Among 16 crystals that contain silicon, I wanted one with a maximum zone-centre phonon frequency without LO shift of 836 cm⁻¹, to within 20 cm⁻¹. The maximum zone-centre phonon frequency without LO shift was calculated with SevenNet-0 in SevenNet for one candidate at a time. For each candidate the mean atomic mass is already known and given here.

| candidate | structure | mean atomic mass (u) |
|---|---|---|
| NiIr3Si4 | Pm | 93.46 |
| Ti2Mo2SiC3 | P6_3/mmc | 43.97 |
| YTaSi2O8 | I-4m2 | 37.83 |
| Fe2SiGe | P2_1 | 53.10 |
| LaTaFe4Si4 | C2/m | 65.56 |
| PdRuSiGe | Pmn2_1 | 77.05 |
| Ni3IrSi2 | P-3m1 | 70.74 |
| CoPdW8Si2 | P422 | 141.02 |
| VNiPt2Si2 | Pmc2_1 | 92.66 |
| CoIrRu2Si8 | R-3m | 56.50 |
| Si3Sn2 | Cm | 64.33 |
| Co3W3Si2Ge | P-6 | 95.24 |
| Si2GeSnO8 | C2/m | 31.29 |
| WMoSi4 | P2 | 65.36 |
| W2MoSi6 | C222 | 70.24 |
| Zr2SiN4 | Cc | 38.08 |

For crystals that contain silicon, earlier results point to a pattern: a higher mean atomic mass usually comes with a lower maximum zone-centre phonon frequency without LO shift. That is what I went by here.

I started with NiIr3Si4, which gives 350 cm⁻¹. To bring the value up I chose Si2GeSnO8, with a lower mean atomic mass (31.29 u). It gives 847 cm⁻¹. This crystal fits the target within the tolerance, and I stopped the search after two runs.